## Setting the share of Se replaced by S for a given density of InSe (rock salt)

Sought is the share of Se replaced by S at which InSe (rock salt) has a density of 6.118 g/cm³ (within 0.050 g/cm³). Calculations with r2SCAN in the unnamed plane-wave code are used for this. Only the settings 0, 25, 50, 75 and 100 % can be used for the runs.

A first run at 100 % gives 5.439 g/cm³.

Too low a value was returned by the first run, made at an extreme setting. This left settings on a single side, of which 75 % was taken next. It gave 5.684 g/cm³.

The last two runs are joined by a straight line, which meets the target at about 31 %. The nearest setting, 25 %, gives 6.149 g/cm³.

With this, the target of 6.118 g/cm³ is met within the tolerance, and the search is ended.